# Screening crystals of space group R3m by minimum optical phonon frequency

The task is to find, among 15 crystals of space group R3m, one with a minimum optical phonon frequency of 19 cm⁻¹ within 2 cm⁻¹. Each candidate is calculated in turn with PET-OMat-S+D3(BJ) in UPET. Known mean nearest-neighbour distances of the candidates, from earlier calculations, are listed below.

```
candidate    mean nearest-neighbour distance (Å)
K4PbCS                                    2.8101
InSb3Te3Se3                               2.9076
InSbTe2S                                  2.8538
Lu2O3                                     2.1462
Cd4HgS5                                   2.5408
Al4Sb3As                                  2.5837
Ga4In3As7                                 2.4994
Rb4CdAsP                                  3.0278
AlIn4Sb3As2                               2.6763
Ti2BrN2Cl                                 2.2258
ScSb3Te3Se3                               2.8767
TaBiC2                                    2.1223
Al3In2SbAs4                               2.5320
CdPbTe2                                   2.8898
K4PbSeC                                   2.8818
```

To choose the next candidate, use the trend seen earlier for crystals of space group R3m: those with a larger mean nearest-neighbour distance mostly have a lower minimum optical phonon frequency. First comes K4PbCS. Its minimum optical phonon frequency is 25 cm⁻¹. Since the value is too high, the search moves to a larger mean nearest-neighbour distance. The choice is K4PbSeC (2.8818 Å), which gives 19 cm⁻¹. Since this result meets the target within the tolerance, this crystal is the answer.